### Finding the biaxial strain in the (0001) plane that gives Li8HfO6 (R-3) a target minimum direct gap

The aim of this search is to find the biaxial strain in the (0001) plane at which the minimum direct gap of Li8HfO6 (R-3) reaches 5.710 eV, within 0.006 eV. Each run is an AM05 calculation in VASP 6.6.1. The calculations start from structures that were relaxed earlier with PBEsol. Calculations are possible at -0.8, 0, +0.8 and +1.6 %. Settings in between these values are not covered.

The starting point is 0 %, and the result there is 5.693 eV. That is lower than needed. To find out which way to go, a second run is made at +0.8 %, with the result 5.673 eV.

From the last two runs, a linear estimate puts the target at about −0.68 %. The run is made at −0.8 %, the nearest available setting, and gives 5.708 eV. This value matches 5.710 eV within the tolerance, which ends the search.